The question addressed here is at which strain along [0001] under uniaxial stress the volume per atom of HfTi3P3C (R3m) reaches 14.71 Å³, within 0.01 Å³, and calculations with SIESTA 5.4.2 at the revPBE level are used to answer it. In practice this question can only be addressed at -4.5, -3, -1.5 and 0 %, since these are the only settings at which runs are possible.

A calculation at -1.5 % provides the starting value of 14.86 Å³. The result so far was too high, and since stretching a crystal usually gives it more volume, the next run used -3 %, which gave 14.78 Å³. On a linear estimate the target lies at about -4.3 %, and at -4.5 %, the nearest setting available, one obtains 14.71 Å³. Since this meets the target of 14.71 Å³ within the tolerance, the search ended here, having required three runs in all.